Target: a surface energy of 1.478 J/m² ± 0.010 J/m² for FeGe (P2_13). Runs with PBEsol in the unnamed code vary the thickness of a film with (001) faces until the target is met. Runs are possible only at 4.6, 6.9, 9.2 and 11.5 Å.

At 11.5 Å, the first result is 1.738 J/m².

The first run uses the setting at one end of the range and gives a value that is too high. Only settings on one side remain, so 9.2 Å comes next. It gives 1.733 J/m².

The result moves closer but still misses the target. A run further on, at 6.9 Å, gives 1.691 J/m².

The direction is right, but the step is too short. At 4.6 Å, the value becomes 1.472 J/m².

The run at 4.6 Å gives 1.472 J/m², close enough to 1.478 J/m². That ends the search after four runs.